For MgSiO3 (C2/c), we search for the biaxial strain in the (001) plane that brings the volume per atom to 10.91 Å³ within 0.04 Å³. Each run is an r2SCAN calculation in VASP. Only the settings -3, -1.5, 0, +1.5 and +3 % can be computed, and the search is restricted to these values.

At 0 %, the first calculation gives 10.72 Å³. The result so far is too low, and stretching a crystal usually gives it more volume. On that basis the search continues with +1.5 %, which returns 10.94 Å³. Since this is within the tolerance, we stop here. For reference, interpolating between runs gives about +1.30 % as the setting for exactly 10.91 Å³.